We look for an ionisation energy of 5.10 eV, within 0.10 eV, among 13 films that contain nitrogen, calculating one candidate at a time with PBE+D4 in VASP 6.6.1. All structures had first been relaxed with a separate method, PBEsol. We start from the band gap values of the candidates, which come from earlier calculations:

| candidate | crystal structure | film | band gap (eV) |
|---|---|---|---|
| Si2N2O(110) | Cmc2_1 | 4.7 Å | 3.376 |
| Ga5B2N7(110) | – | 11 Å, B at the surface | 1.324 |
| Ga5In2N7(110) | – | 11 Å, In at the surface | 0.233 |
| CsLaCdN2(100) | Cmc2_1 | 7.4 Å | 0.298 |
| GaN(110) | – | 11 Å, Ga at the surface | 1.576 |
| AlN(110) | rock salt | 11.5 Å | 1.175 |
| In2AsN(110) | – | 9 Å, N at the surface | 0.164 |
| Al2Ga5N7(110) | – | 11 Å, Al at the surface | 1.661 |
| Na2LiN3O6(010) | Imm2 | 5.1 Å | 2.401 |
| BaSrNF(11-20) | R3m | 7.7 Å | 0.656 |
| In2PN(110) | – | 8 Å, N at the surface | 0.213 |
| Al2GaP2N(11-20) | P3m1 | 7.3 Å | 1.430 |
| Ca2BrN(11-20) | R-3m | 7.3 Å | 1.223 |

Among films that contain nitrogen, a larger band gap mostly goes with a higher ionisation energy, according to earlier results. This helps us choose. Starting with In2AsN(110), we get an ionisation energy of 4.78 eV. This lies below the target. A crystal with a larger band gap comes next, namely CsLaCdN2(100) (0.298 eV), and the result is 2.48 eV. The rule of thumb fails for CsLaCdN2(100): its result moved away from the target. The band gap is not the whole story, so we go on. Since the value is too low, the next candidate has a larger band gap: Na2LiN3O6(010) with 2.401 eV, giving 5.04 eV. So this is the crystal we wanted, found after three runs.